Calculations with PBEsol in the unnamed code determine at which share of F replaced by Cl the formation energy of Cs2PtF6 (Fm-3m) reaches -1.352 eV/atom within 0.040 eV/atom. Runs exist for 0, 16.7, 50, 83.3 and 100 % and for no other setting.

At 83.3 %, the first run yields -1.486 eV/atom. This falls short of the target, and a single point does not show which way to move. A run at 50 % gives -1.751 eV/atom. Reversing direction, the run at 100 % gives -1.358 eV/atom, as the last step had moved away from the target. The result matches the target of -1.352 eV/atom within tolerance, and no further runs are needed.

All runs described above are listed below in the order in which they were performed.

\begin{tabular}{lr}
\hline
share replaced (\%) & formation energy (eV/atom) \\
\hline
83.3 & -1.486 \\
50 & -1.751 \\
100 & -1.358 \\
\hline
\end{tabular}